# Picking, from crystals of space group R-3m, a crystal with a chosen volume per atom

Among 10 crystals of space group R-3m, we search for one with a volume per atom of 23.47 Å³ within 0.50 Å³, calculating each candidate separately with LDA in SIESTA 5.4.2.

For every candidate, the mean atomic mass is known in advance:

```
candidate  mean atomic mass (u)
Ta2Nb3C5                   70.1
AlAuBr4                    90.6
BS                         21.4
CrAuS2                     78.3
HfMoC2                     74.6
TaV3N4                     48.7
GeSb2Se4                   90.3
TaNb3N4                    64.5
YAlN2                      36.0
TaTe2                     145.4
```

Here we rely on earlier results for crystals of space group R-3m, in which a higher mean atomic mass mostly goes together with a larger volume per atom.

For HfMoC2, the first candidate, the result is 10.88 Å³.

To bring the value up, the next candidate has a higher mean atomic mass: AlAuBr4 (90.6 u). It returns 23.69 Å³.

Here we have found the crystal in question, and no further run is needed.